Among 12 crystals that contain bromine, I want the one whose band gap comes to 2.26 eV within 0.20 eV. The band gap is calculated with PW91 in FLEUR MaX-R8.1, candidate by candidate. I did not relax the structures with the method used for these numbers. They were relaxed with PBEsol first. The mean atomic mass of each candidate, known before the search:

```
candidate   structure  mean atomic mass (u)
Na2Br3           R-3c                  57.1
NaSn2AsBr2      P-6m2                  82.5
La2Br3Cl3          Pm                  78.0
Ag2AuBr3        P-3m1                 108.7
K2BrCl         P4/mmm                  48.4
RbBr        rock salt                  82.7
Au2Br3           R-3c                 126.7
Cs2YInBr6       Fm-3m                  94.9
K2SnBr6         Fm-3m                  75.1
NaMgHBr2         Pmmm                  41.6
MgAgHBr2         P2/m                  58.6
NaLiBr2        P4/mmm                  47.4
```

Among crystals that contain bromine, a higher mean atomic mass has mostly gone with a smaller band gap in earlier results, so I let the mean atomic mass guide my choice.

I start with NaSn2AsBr2: 0.00 eV. Below target, so I go to K2BrCl, with a lower mean atomic mass of 48.4 u, and get 4.85 eV. A straight line through the last two results puts the target at a mean atomic mass of about 66.6 u. Of the candidates left, MgAgHBr2 is nearest (58.6 u), and it gives 2.35 eV. This is the crystal sought. Search finished after three runs.